The task was to find, by calculation with PBEsol in the unnamed plane-wave code, the pressure at which CuSn (NiAs type) has a lattice parameter c of 4.88 Å within 0.01 Å. Keep in mind that we can run it at 0, 2, 4 and 6 GPa, and at no other setting.

The first run was at 0 GPa, with a result of 4.97 Å.

The value so far is too high. Since pressure usually shortens the lattice parameters, the next setting belongs on the side that corrects this, so I tried 4 GPa, which gives 4.91 Å.

Going by a straight line through the last two points, the target should be reached near 6.0 GPa. The nearest available setting, 6 GPa, gave 4.88 Å.

That meets the target within the tolerance, so there was no need to go further. In all, the search used three runs.